The aim was to identify the biaxial strain in the (0001) plane at which Ta4WC5 (R-3m) has a mean nearest-neighbour distance of 2.226 Å, within 0.001 Å. To this end, MACE-MPA-0 calculations were carried out with MACE. Runs can be performed only at the settings -1.5, -0.75, 0, +0.75 and +1.5 %, and no intermediate values are accessible.

A value of 2.222 Å resulted from the initial run at 0 %. The value obtained so far was too low. Since stretching a crystal usually moves its atoms apart, the search moved to +1.5 %, which gave 2.234 Å.

A linear estimate based on the last two results places the target near +0.50 %. The closest available setting is +0.75 %, at which 2.228 Å was obtained. The search ends without a suitable setting. The target of 2.226 Å lies between the results for the neighbouring settings 0 % and +0.75 %, but neither of them is within the tolerance. The closest result, 2.228 Å, is obtained with +0.75 %. Linear interpolation between the two results places the target at approximately +0.50 %.